# Effect of share of C replaced by N on the density of states near the Fermi level of TiC (rock salt)

At what share of C replaced by N does the density of states near the Fermi level of TiC (rock salt) come to 0.362 states/eV per atom, within 0.010 states/eV per atom? Calculations with revPBE in SIESTA answer this. The calculations use structures relaxed earlier with PBEsol. The runs are restricted to 0, 25, 50, 75 and 100 %.

A first calculation at 25 % yields 0.227 states/eV per atom. The value is too low, and one run does not show which way to go, so 75 % is tried next: 0.356 states/eV per atom. The result matches the target of 0.362 states/eV per atom within the tolerance, so the search ends after two runs.